### Volume per atom of Ti3Au (Pm-3n) as a function of biaxial strain in the (001) plane

At which biaxial strain in the (001) plane does the volume per atom of Ti3Au (Pm-3n) equal 16.27 Å³, within 0.03 Å³? The question is answered by r2SCAN calculations in VASP. Results may be obtained at -0.8, 0, +0.8 and +1.6 %, but not at intermediate or other settings.

A first calculation at 0 % gives a value of 16.46 Å³.

At this stage the result was too high. It is known that stretching a crystal usually gives it more volume. Accordingly, the search moved to −0.8 %, where the calculated value was 16.29 Å³.

This result lies within the tolerance, and the search ended.